Search among crystals that contain tantalum for a target formation energy

This section searches 13 crystals that contain tantalum for a formation energy of −0.61 eV/atom, within 0.08 eV/atom. Each candidate is calculated in turn with PBE in VASP.

Earlier calculations give the mean nearest-neighbour distance for every candidate. They are listed below.

<table>
<tr><th>candidate</th><th>structure</th><th>mean nearest-neighbour distance (Å)</th></tr>
<tr><td>TaGaO4</td><td>Cmc2_1</td><td>1.91</td></tr>
<tr><td>Na2TaNbO6</td><td>P4mm</td><td>2.07</td></tr>
<tr><td>TaBiS4</td><td>Cmmm</td><td>2.50</td></tr>
<tr><td>Ta3WSi4</td><td>Pmm2</td><td>2.61</td></tr>
<tr><td>TaCuO3</td><td>Cmcm</td><td>1.91</td></tr>
<tr><td>Sc2Ta2Al3GaSi4</td><td>C2</td><td>2.68</td></tr>
<tr><td>Ta3VWC5</td><td>R3m</td><td>2.19</td></tr>
<tr><td>TaAl</td><td>R-3m</td><td>2.89</td></tr>
<tr><td>Hf2TaNb2N5</td><td>Imm2</td><td>2.21</td></tr>
<tr><td>Ta4BrN</td><td>P4mm</td><td>2.50</td></tr>
<tr><td>TaVCN</td><td>Pmm2</td><td>2.16</td></tr>
<tr><td>TaAl</td><td>Cmmm</td><td>2.83</td></tr>
<tr><td>TiTa3B4</td><td>Pm-3m</td><td>2.29</td></tr>
</table>

Among crystals that contain tantalum, a larger mean nearest-neighbour distance mostly goes with a higher formation energy. The search uses this to pick candidates.

Candidate 1 is Hf2TaNb2N5, with a formation energy of −1.30 eV/atom.

This result is too low. A crystal with a larger mean nearest-neighbour distance is therefore next. This is TaBiS4, with a mean nearest-neighbour distance of 2.50 Å. It gives −0.49 eV/atom.

This is above the target. The next crystal is TiTa3B4, whose mean nearest-neighbour distance of 2.29 Å is smaller. It gives −0.61 eV/atom.

This value is close enough to the target. No further crystal is checked.